The density as a criterion for choosing among crystals of two elements

This section searches 14 crystals of two elements for a density of 2.81 g/cm³, with a tolerance of 0.20 g/cm³. The calculations use PBE in the unnamed plane-wave code and proceed candidate by candidate. For each candidate, the mean atomic mass is known in advance, as listed below.

| candidate | mean atomic mass (u) |
|---|---|
| AgSb (zinc blende) | 114.81 |
| Sn3C2 (P6/mmm) | 76.03 |
| Mn3Ag (Cu3Au type) | 68.17 |
| Y4I (Pm-3m) | 96.50 |
| SiB5 (P4/mmm) | 13.69 |
| Zr7B (R-3) | 81.17 |
| BC (zinc blende) | 11.41 |
| Bi2Te3 (I4/mmm) | 160.15 |
| Ta3S4 (R-3m) | 95.87 |
| Ag3Sb2 (P4/mmm) | 113.43 |
| BiSb (wurtzite) | 165.37 |
| Zr2In3 (R-3m) | 105.38 |
| NaY3 (I4/mmm) | 72.43 |
| CdS (zinc blende) | 72.23 |

Among crystals of two elements, a higher mean atomic mass has mostly gone with a higher density in earlier results. The search uses this to choose among the candidates. For Sn3C2, the first candidate, the calculation yields 6.07 g/cm³. The result exceeds the target. We therefore turn to BC, whose mean atomic mass of 11.41 u is lower. Its value is 2.79 g/cm³. The result falls within the tolerance around the target. This crystal is therefore the one looked for, found after two runs.